# Adjusting biaxial strain in the (001) plane to reach a set minimum direct gap for OsSbSe (P2_1/c)

Question: at which biaxial strain in the (001) plane does the minimum direct gap of OsSbSe (P2_1/c) reach 1.120 eV, within 0.008 eV? Answered by calculations with PBEsol in GPAW. Runs can be set up at 0, +0.8, +1.6 and +2.4 %. Intermediate settings are not possible.

At 0 % the first run gives 1.284 eV.

The starting setting was the end of the available range, and its value was too high. The search can move in one direction only. Next: +1.6 %, giving 1.217 eV.

Same direction, further: run at +2.4 %, giving 1.123 eV.

That meets the target 1.120 eV within tolerance. Search stopped after three runs.